At which biaxial strain in the (001) plane does the band gap of Mg2SiSnN4 (C2) reach 1.926 eV, within 0.020 eV? This is answered by calculations with PBE in VASP. The possible settings for a run are limited to 0, +1.2, +2.4 and +3.6 %, so the answer has to be found among these values.

The first run, at +2.4 %, gives 1.796 eV.

The value is too low so far. To learn how it responds, the next run is at +3.6 %, giving 1.655 eV.

A straight line through the last two runs reaches the target at about +1.3 %. The nearest available setting is +1.2 %, which gives 1.939 eV.

That is within the tolerance, and no further run is needed.